Ionisation energy as a selection criterion for films with (010) faces

This section describes a search among 12 films with (010) faces for an ionisation energy of 4.898 eV, with a tolerance of 0.050 eV. Calculations are performed with vdW-DF-C09 in SIESTA, one candidate at a time. Relaxed structures from PBEsol served as input for the calculations reported here. Values of band gap from earlier calculations are given for each candidate in the following table.

\begin{tabular}{lrrr}
\hline
candidate & crystal structure & film & band gap (eV) \\
\hline
GaIn2AsP2(010) & Imm2 & 12.3 Å & 1.009 \\
LiHC2O2(010) & P-1 & 9.4 Å & 2.939 \\
GaIn2As3(010) & Cc & 12.6 Å & 0.750 \\
Li3Al2GaO6(010) & C2/m & 4.3 Å & 2.400 \\
KCSN(010) & Pbcm & 13.1 Å & 4.120 \\
Bi4PClO4(010) & C2/m & 7.7 Å & 1.001 \\
AlB3PN3(010) & Cm & 4.2 Å & 0.624 \\
AlInCu2O4(010) & C2/m & 6.1 Å & 0.534 \\
Li4TaAlO6(010) & Amm2 & 10.3 Å & 3.202 \\
TaNbO5(010) & Cm & 5.8 Å & 2.297 \\
V2CdO6(010) & C2/m & 7.1 Å & 2.290 \\
Ta2O5(010) & Pmmn & 6.5 Å & 1.769 \\
\hline
\end{tabular}

In earlier results for films with (010) faces, the ionisation energy is mostly higher when the band gap is larger. The selection of candidates is based on this.

1. A first calculation is made for KCSN(010), yielding 5.781 eV.
2. The last result exceeds the target. A candidate with a smaller band gap is therefore calculated: Li3Al2GaO6(010) (2.400 eV), which yields 5.504 eV.
3. A smaller band gap is sought in the next candidate because the last result lies above the target. This leads to Ta2O5(010), with 1.769 eV, which gives 5.422 eV.
4. This result is above the target, so a crystal with a smaller band gap is taken next: Bi4PClO4(010), whose band gap is 1.001 eV. It gives 4.471 eV.
5. From the last two results, a linear estimate points to a band gap of roughly 1.346 eV. Among those left, GaIn2AsP2(010) is closest with 1.009 eV. It returns 4.877 eV.

The target is thereby met within the tolerance, and this crystal is taken as the one looked for.